We look for a crystal among 11 films that contain iron with a surface energy of 2.72 J/m², to within 0.03 J/m². Each candidate is calculated separately, using PET-OMat-S in UPET. The following table gives the mean nearest-neighbour distance for each candidate, as obtained in earlier calculations.

```
candidate,crystal structure,film,mean nearest-neighbour distance (Å)
Fe2Co2NiPt(010),Amm2,7.3 Å,2.4914
FeCo2Pt(010),C2/m,6.4 Å,2.4465
Fe2PdPt(110),P4/mmm,3.8 Å,2.5820
Fe5Co(010),Cmmm,6.0 Å,2.4494
GaFe3(111),Cu3Au type,4.2 Å,2.4716
CrFeNiCu(110),P4mm,6.9 Å,2.4525
Fe3Co(010),Cmmm,8.1 Å,2.4301
ZnFeTe2(11-20),P-3m1,4.2 Å,2.6502
Fe2B(101),I4/mcm,6.4 Å,2.0477
CrFe2(001),Fmmm,5.9 Å,2.4295
Fe5Co2Ni3(110),P2/m,6.4 Å,2.3971
```

For films that contain iron, earlier results suggest that the surface energy is mostly lower when the mean nearest-neighbour distance is larger. The choice of candidates follows this trend.

1. We start with Fe2Co2NiPt(010), which gives 2.32 J/m².
2. That is too low, so the next candidate has a smaller mean nearest-neighbour distance: Fe5Co2Ni3(110), with 2.3971 Å. It gives 2.46 J/m².
3. Too low, so we choose a smaller mean nearest-neighbour distance. The next candidate is Fe2B(101) (2.0477 Å), which gives 2.74 J/m².

Since this matches 2.72 J/m² within the tolerance, the search ends with this crystal.